**The biaxial strain in the (0001) plane at which YCuO2 (P6_3/mmc) reaches a given density**

This part of the data set asks at which biaxial strain in the (0001) plane the density of YCuO2 (P6_3/mmc) reaches 5.16 g/cm³, within 0.01 g/cm³. The answer comes from calculations with PBEsol in the unnamed plane-wave code. The settings covered by the runs are -1, -0.5, 0, +0.5 and +1 %. No other settings can be checked with this data.

Starting at +0.5 %, the calculation gives 5.05 g/cm³. The value so far is too low. Since stretching a crystal usually lowers its density, the next run uses −0.5 %, which gives 5.12 g/cm³. A straight line through the last two runs reaches the target at about −1.07 %. The nearest available setting is −1 %, which gives 5.16 g/cm³. The result is within the tolerance, so the search stops here.